TiSi (Pnma): finding the right share of Si replaced by Ge for a target lattice parameter b

Here's the question. At what share of Si replaced by Ge does the lattice parameter b of TiSi (Pnma) reach 3.6423 Å, within 0.0020 Å? We answer it with PBEsol calculations in GPAW. We can't pick any setting we like. We can run at 0, 6.25, 12.5 and 25 %, and only there.

We start at 6.25 %. That gives 3.6284 Å.

The value is too low. To see which way it moves, we need a second run. At 0 % it's 3.6244 Å.

Put a straight line through those two points. The target sits at roughly 28.0 %. We run 25 %, the nearest setting, and get 3.6472 Å.

So the target lies between the results at 6.25 % and 25 %. We pick 12.5 %, which sits between them. It gives 3.6381 Å.

12.5 % and 25 % are neighbours. The target of 3.6423 Å lies between their results. Neither result is within the tolerance, though. The closest is 12.5 %, with 3.6381 Å. A straight line between the two reaches 3.6423 Å at about 18.3 %.